# Search over share of Sc replaced by Hf for the lattice parameter c of Sc6FeSb2 (P-62m)

Sc6FeSb2 (P-62m): the share of Sc replaced by Hf that gives a lattice parameter c of 3.77 Å within 0.02 Å is sought. Each run uses PBEsol in Quantum ESPRESSO. The grid of settings is fixed at 0, 16.7, 66.7, 83.3 and 100 %, so every run has to use one of these.

Run 1: 83.3 %, result 3.59 Å. The value falls short of the target. A probe at 100 % returns 3.52 Å.

The last two runs put the target at about 40 % on a straight line. The closest setting, 16.7 %, gives 3.77 Å. The target is met within tolerance after three runs. No further runs.

For reference, the full sequence of runs is collected in the following table.

```
share replaced (%)  c (Å)
83.3                 3.59
100                  3.52
16.7                 3.77
```